## Progress report: pressure and the mean nearest-neighbour distance of Pt3Sn (Cu3Au type)

I am looking for the pressure at which the mean nearest-neighbour distance of Pt3Sn (Cu3Au type) comes to 2.8245 Å (within 0.0010 Å), using PBEsol in VASP. Runs are possible only at 0, 2, 4 and 8 GPa, so the answer has to come from these settings.

I started at 0 GPa, which gives 2.8331 Å. The value so far was too high. Since pressure usually brings the atoms closer together, I moved to 4 GPa, on the side this points to, and obtained 2.8174 Å. The linear estimate from the last two runs is about 2.2 GPa. At 2 GPa, the nearest setting I can use, the result is 2.8251 Å. This is within the tolerance, so I stopped the search after three runs.